For MgSnO2 (P4mm), I searched for the pressure that brings the band gap to 0.68 eV ± 0.04 eV. All runs used PBEsol+D3 in SIESTA. The available settings are limited to 0, 2, 4 and 6 GPa, and I have no runs at any other value.

I started at 0 GPa and obtained 1.22 eV. Because the first result was too high at the extreme setting, only one side of the range is left to search. I took 4 GPa next and obtained 0.70 eV. The result lies within the tolerance of the target, so no further runs are needed.